# Search over strain along [001] under uniaxial stress for a set transverse strain of Nb2Co2SiGe (P-4m2)

Goal for Nb2Co2SiGe (P-4m2): find the strain along [001] under uniaxial stress that gives a transverse strain of -0.595 %, to within 0.070 %. Runs are done in VASP at the PBEsol level. We can set up runs at -2.4, -1.2, +1.2 and +2.4 % and at no other setting.

Starting at -1.2 %, the calculation gives 0.331 %.

Current value too high. As a crystal that is stretched in one direction usually shrinks across it, +2.4 % is the setting to try now. It gives -0.628 %.

This meets the target of -0.595 %. Search ends.

Exactly -0.595 % lies at about +2.28 % by interpolation between runs.